The density of crystals of space group Cm that contain carbon: a screening for a specified value

Calculations with r2SCAN in the unnamed plane-wave code are used to find which of 9 crystals of space group Cm that contain carbon has a density of 2.74 g/cm³ to within 0.40 g/cm³, treating one candidate at a time. Values of mean atomic mass, already available for each candidate, are as follows.

\begin{tabular}{lr}
\hline
candidate & mean atomic mass (u) \\
\hline
Ta5NbC3 & 114.85 \\
Si4Ge3SnC2 & 47.30 \\
Ge2Sn3C & 85.57 \\
GeC & 42.32 \\
NbW2CN2 & 83.44 \\
Si3Ge4SnPbC & 71.27 \\
Si5C7 & 18.71 \\
TiW2CN2 & 75.93 \\
Si3Ge2C & 40.25 \\
\hline
\end{tabular}

In earlier results for crystals of space group Cm that contain carbon, the densities and mean atomic masses mostly rise together: a higher mean atomic mass goes with a higher density. The search draws on this. The first crystal taken up is NbW2CN2, and its density is found to be 13.25 g/cm³. This is above the target, so a crystal with a lower mean atomic mass is taken next. The choice is Si5C7, whose mean atomic mass is 18.71 u, and it gives 2.96 g/cm³. The crystal thus meets the target of 2.74 g/cm³, and the search concludes.